Out of 11 crystals of space group R-3m, which has a c-axis phonon-limited resistivity at 300 K of 17.13 μΩ cm, within 0.70 μΩ cm? I computed candidates one after another with PBEsol in the unnamed plane-wave code.

Here are the candidates with their Drude plasma energy, taken from earlier calculations:

<table>
<tr><th>candidate</th><th>Drude plasma energy (eV)</th></tr>
<tr><td>InAg2</td><td>8.6</td></tr>
<tr><td>HfNbB2</td><td>6.1</td></tr>
<tr><td>HfNiSi4</td><td>3.5</td></tr>
<tr><td>ZrNiSi4</td><td>3.1</td></tr>
<tr><td>Lu</td><td>3.6</td></tr>
<tr><td>ScZrN2</td><td>6.6</td></tr>
<tr><td>RhRu</td><td>9.3</td></tr>
<tr><td>Sc2AsS</td><td>5.0</td></tr>
<tr><td>Ta2Mo3</td><td>6.6</td></tr>
<tr><td>ZrTaC2</td><td>6.1</td></tr>
<tr><td>TiVC2</td><td>4.8</td></tr>
</table>

Among crystals of space group R-3m, those with a higher Drude plasma energy have mostly had a lower c-axis phonon-limited resistivity at 300 K in earlier results. That guides which candidate to try.

I started with HfNiSi4. Its c-axis phonon-limited resistivity at 300 K comes out as 23.66 μΩ cm. Too high. A higher Drude plasma energy should help, so TiVC2 (4.8 eV) comes next and yields 21.14 μΩ cm. Since the value is too high, the next candidate is Sc2AsS, whose Drude plasma energy is higher (5.0 eV). Result: 17.16 μΩ cm. It matches 17.13 μΩ cm, which ends the search after three runs.